Mean nearest-neighbour distance of Si3Ge5 (Cm) versus biaxial strain in the (001) plane: search for a target value

For Si3Ge5 (Cm), the biaxial strain in the (001) plane giving a mean nearest-neighbour distance of 2.4054 Å (within 0.0020 Å) is determined by r2SCAN calculations in VASP 6.6.1. Runs can be made at 0, +1, +2 and +3 % and at no other settings.

Starting at 0 %, the result is 2.3923 Å. The value so far is too low. Since stretching a crystal usually moves its atoms apart, the next setting is +1 %, which gives 2.4016 Å. Continuing in the same direction, a run at +2 % gives 2.4094 Å. No available setting reaches the target of 2.4054 Å within tolerance. The results for the neighbouring settings +1 % and +2 % bracket it, but neither is close enough. The closest is +1 %, with 2.4016 Å, and a straight line between the two results reaches the target at about +1.5 %.